Goal: the biaxial strain in the (100) plane at which the volume per atom of Ga2O3 (C2/m) reaches 10.41 Å³, within 0.02 Å³. Calculations use r2SCAN in the unnamed plane-wave code. The choice is limited to -2.4, -1.2, 0, +1.2 and +2.4 %. Runs at other settings are not possible.

First setting 0 %. The value comes out as 10.50 Å³. The result is too high. From physics, stretching a crystal usually gives it more volume. That points to −1.2 % as the next setting. −1.2 % gives 10.40 Å³. This is close enough. The search is complete after two runs.